### Target density for Mg2CdFeO4 (P4/mmm): search over pressure

We search for the pressure that brings the density of Mg2CdFeO4 (P4/mmm) to 5.27 g/cm³, allowing 0.02 g/cm³, using PBEsol in the unnamed plane-wave code. Only the settings 0, 2.5, 5, 7.5 and 10 GPa can be computed, and the search is restricted to them.

The search begins at 0 GPa, which gives 5.05 g/cm³.
The value so far is too low. Since pressure raises the density, the next run moves to 2.5 GPa. It gives 5.17 g/cm³.
Drawing a straight line through the last two points gives about 4.6 GPa. The nearest setting we can use, 5 GPa, yields 5.27 g/cm³.
The result is close enough to 5.27 g/cm³, and no further runs are needed.